This search aimed to find, among 12 crystals of 5 elements, one whose formation energy came within 0.10 eV/atom of -0.71 eV/atom. Each candidate was calculated in turn with PBE using GPAW.

For each candidate, the volume per atom from earlier calculations is collected in the table below.

\begin{tabular}{lrr}
\hline
candidate & structure & volume per atom (Å³) \\
\hline
ZrHfTiVO8 & Cmm2 & 11.8 \\
Ba2ZrHfSO5 & Imma & 16.7 \\
SrTiSnPbSe6 & F-43m & 27.8 \\
GeSnSb2Te2Se3 & Cm & 30.1 \\
Cd3Pb3Te3Se2S & Cm & 28.5 \\
RbK2Cr2AgO8 & P-3m1 & 17.2 \\
TaCu2AgTe2S2 & P2 & 26.2 \\
TaFeGePbO6 & F-43m & 12.8 \\
BaSr2HfTi2O9 & P-3m1 & 13.2 \\
BaSrHfTiO6 & F-43m & 13.6 \\
TiWMoSnS8 & P-1 & 21.0 \\
SrMnFeBiO6 & R3 & 12.1 \\
\hline
\end{tabular}

The choice was guided by earlier results for crystals of 5 elements, in which a larger volume per atom mostly went with a higher formation energy.

Starting with Ba2ZrHfSO5, the formation energy was found to be -3.00 eV/atom. The value fell short of the target, and GeSnSb2Te2Se3, whose volume per atom of 30.1 Å³ was larger, was calculated next. It gave -0.19 eV/atom. The last two results, joined by a straight line, pointed to a volume per atom of about 27.6 Å³. The nearest remaining candidate, SrTiSnPbSe6 with 27.8 Å³, gave -0.60 eV/atom. From the last two results, a straight line suggested a volume per atom of about 27.2 Å³. Among those left, TaCu2AgTe2S2 was nearest at 26.2 Å³, and its result was -0.44 eV/atom. For TaCu2AgTe2S2 the result went the wrong way, which showed that the volume per atom alone did not determine the outcome. The search was nevertheless continued. To bring the value down, the search moved to a smaller volume per atom: TiWMoSnS8, with 21.0 Å³, gave -0.67 eV/atom. It was thus the crystal the search had aimed at, and no further candidates were examined.